Sought: a crystal among 10 crystals that contain chromium with a bulk modulus of 212 GPa, to within 3 GPa. Calculations use PBEsol in Quantum ESPRESSO 7.5, one candidate after another.

Each candidate's formation energy is known from earlier calculations and appears in the following table.

```
candidate  structure  formation energy (eV/atom)
CrFe       CsCl type                       0.188
Cr3AlN         Pm-3m                      −0.393
Cr3W           Fm-3m                       0.063
CrW3           Fm-3m                       0.059
CrSi2         P6_222                      −0.467
Cr3GaO         Pm-3m                      −0.447
VCr        CsCl type                      −0.086
Cr3InN         Pm-3m                      −0.171
Cr3Si          Pm-3n                      −0.399
CaCrO4      I4_1/amd                      −2.450
```

Within crystals that contain chromium, formation energy and bulk modulus mostly rise together in earlier results, with a higher formation energy giving a higher bulk modulus. This guides which candidate comes next. The first calculation, for Cr3GaO, gives 247 GPa. That is too high, so a crystal with a lower formation energy comes next: CrSi2, with −0.467 eV/atom. It gives 211 GPa. This crystal meets the target within the tolerance, which ends the search.